Screening crystals that contain sulfur for a given longitudinal speed of sound

The aim is to find, among 10 crystals that contain sulfur, one with a longitudinal speed of sound of 3.75 km/s, to within 0.06 km/s. Candidates are calculated one after another with PET-MAD-S 1.6, using UPET. The table below gives the known mean atomic mass of each candidate.

| candidate | structure | mean atomic mass (u) |
|---|---|---|
| MgIn4HgS8 | F-43m | 67.19 |
| MgAlInTe2S2 | C2 | 69.35 |
| Mg10TeSe8S | Cm | 51.72 |
| Mg3Zn6Cd3Se4S8 | Cm | 57.28 |
| In4Se5S | P1 | 88.62 |
| Y4P2S3 | P-43m | 57.08 |
| BaNa4S2Cl2 | P4/mmm | 40.48 |
| Pb5Te2S3 | R-3m | 138.74 |
| CdCuS2 | P3m1 | 60.02 |
| Mg3Zn3Se5S | Cm | 58.00 |

Among crystals that contain sulfur, a higher mean atomic mass has mostly gone with a lower longitudinal speed of sound in earlier results. The search uses this to pick candidates. The search begins with Mg3Zn3Se5S, whose longitudinal speed of sound is 4.56 km/s. Too high, so a higher mean atomic mass is wanted next. In4Se5S, with 88.62 u, gives 2.90 km/s. The linear estimate from the last two results is a mean atomic mass of about 72.94 u. The closest remaining candidate is MgAlInTe2S2 (69.35 u). It gives 3.76 km/s. So this crystal meets the target 3.75 km/s, and no further candidates need to be checked.